Going through crystals of space group Pn-3m for one with the wanted maximum zone-centre phonon frequency without LO shift

Goal: find which of 9 crystals of space group Pn-3m has a maximum zone-centre phonon frequency without LO shift of 409.99 cm⁻¹, within 10.00 cm⁻¹. We calculate the maximum zone-centre phonon frequency without LO shift one candidate at a time with PBE in VASP. The mean atomic mass of each candidate is already known:

\begin{tabular}{lr}
\hline
candidate & mean atomic mass (u) \\
\hline
Au2S & 142 \\
In2S & 87 \\
Cu2S & 53 \\
Na2O & 21 \\
Li2O & 10 \\
Cu2O & 48 \\
Hg2O & 139 \\
Ag2S & 83 \\
In2O & 82 \\
\hline
\end{tabular}

In earlier results for crystals of space group Pn-3m, those with a higher mean atomic mass mostly showed a lower maximum zone-centre phonon frequency without LO shift. So we lean on the mean atomic mass when choosing. The first run is Ag2S, giving 349.31 cm⁻¹. Too low, so we chose In2O, with a lower mean atomic mass of 82 u. It gives 258.54 cm⁻¹. The result for In2O goes against the guide, so there is more at play than mean atomic mass. We keep going. Since that falls short, I pick Cu2O, with the lower mean atomic mass of 48 u. Its result is 609.22 cm⁻¹. Drawing a straight line through the two latest points suggests a mean atomic mass near 67 u. So next is Cu2S (53 u): 416.91 cm⁻¹. This is the crystal we were looking for, found after four runs.